At which biaxial strain in the (100) plane does the density of Fe3CoNi8 (Pmmm) reach 8.801 g/cm³, within 0.009 g/cm³? I answer this question with MACE-MPA-0 calculations in MACE. I can only run the calculation at the following settings: -2.25, -1.5, -0.75 and 0 %.

My first run is at 0 %. The result is 8.613 g/cm³.

My result is too low at this point. Since stretching a crystal usually lowers its density, the next setting should be -0.75 %. It gives 8.672 g/cm³.

Fitting a straight line through the two latest runs, I estimate -2.39 %. At -2.25 %, the closest setting available, the value is 8.798 g/cm³.

This result lies within the tolerance of the target value, so no further run is needed.